### The minimum direct gap of crystals of space group R3 and the choice of a candidate

Which of 10 crystals of space group R3 has a minimum direct gap of 1.9 eV, within 0.1 eV? The minimum direct gap is calculated with PBE in VASP, one candidate at a time. For each candidate, previous calculations provide the mean nearest-neighbour distance, as shown below.

| candidate | mean nearest-neighbour distance (Å) |
|---|---|
| Ga6AsP5 | 2.3887 |
| MgZnSi2O6 | 1.8321 |
| In6AsP5 | 2.5861 |
| Sc2AlN3 | 1.9981 |
| Ti2GaCuO6 | 1.9183 |
| MgCdGe2O6 | 1.9531 |
| ZrSi5C6 | 1.9105 |
| MgCdPb2O6 | 2.1587 |
| MgCdSn2O6 | 2.0936 |
| Al2CdGeO6 | 1.9203 |

Within crystals of space group R3, earlier data show that crystals with a larger mean nearest-neighbour distance mostly have a smaller minimum direct gap. This is used to direct the search.

First, MgZnSi2O6 is calculated, giving 4.5 eV. This is too high, so a crystal with a larger mean nearest-neighbour distance is taken next: Ga6AsP5, whose mean nearest-neighbour distance is 2.3887 Å. It gives 1.1 eV. Since the result is too low, MgCdPb2O6 is chosen next for its smaller mean nearest-neighbour distance of 2.1587 Å. The result is 0.3 eV. With MgCdPb2O6, the value moved the wrong way, despite the guide. The mean nearest-neighbour distance does not account for everything, and further candidates are calculated. Since the result is too low, ZrSi5C6 is chosen next for its smaller mean nearest-neighbour distance of 1.9105 Å. The result is 1.9 eV. This lies within the tolerance of the target, and the crystal is the one looked for. The search ends after four runs.